The search is among 10 films with (100) faces that contain carbon. The target is a surface energy of 1.99 J/m², within 0.10 J/m². Calculations are made singly, with PBEsol in Quantum ESPRESSO.

Earlier work provides mean nearest-neighbour distance for each candidate, as listed in the following table.

| candidate | crystal structure | film | mean nearest-neighbour distance (Å) |
|---|---|---|---|
| Hf5TiC6(100) | C2/m | 14.5 Å | 2.2230 |
| Hf2Mo2CN(100) | Cmmm | 3.5 Å | 2.0890 |
| TiTa2C3(100) | C2/m | 19.8 Å | 2.1548 |
| Sr2CN2Cl2(100) | C2/m | 14.3 Å | 2.0564 |
| Nb3CN2(100) | C2/m | 4.7 Å | 2.0871 |
| BaCO3(100) | C2/m | 6.7 Å | 1.5531 |
| Li2CN2(100) | I4/mmm | 3.7 Å | 1.5287 |
| WMoC(100) | Pca2_1 | 12.1 Å | 2.0726 |
| Zr2CN(100) | P4/nmm | 6.5 Å | 2.1637 |
| Si2GeC(100) | P-4m2 | 15.6 Å | 2.0564 |

Earlier results are available for films with (100) faces that contain carbon. They show that those with a larger mean nearest-neighbour distance mostly have a higher surface energy, and the candidates are chosen accordingly.

First, Hf5TiC6(100) is calculated. The result is 3.84 J/m².

Too high a value is found. Next comes Sr2CN2Cl2(100), whose mean nearest-neighbour distance is smaller, at 2.0564 Å. The result is 0.73 J/m².

A linear estimate points to a mean nearest-neighbour distance of about 2.1239 Å. Among the remaining crystals, TiTa2C3(100) is closest (2.1548 Å). For it, 1.94 J/m² is found.

This crystal is accordingly the one looked for, and no further crystals are examined.